To find the pressure for which the minimum direct gap of LaAgO2 (R-3m) is 2.924 eV (within 0.006 eV), I ran a series of PBE calculations in FLEUR. Prior to these calculations, the crystal structures were relaxed with PBEsol. Only 0, 2.5, 5 and 10 GPa can be used as settings.

A first run at 0 GPa results in 3.046 eV.

First run: an extreme setting, and the value is too high. There is nothing further out in that direction, so the search moves the other way. 2.5 GPa gives 3.014 eV.

A linear estimate from the last two points gives about 9.5 GPa, so I chose the nearest available setting, 10 GPa. This yields 2.922 eV.

This falls within the tolerance, which ends the search after three runs.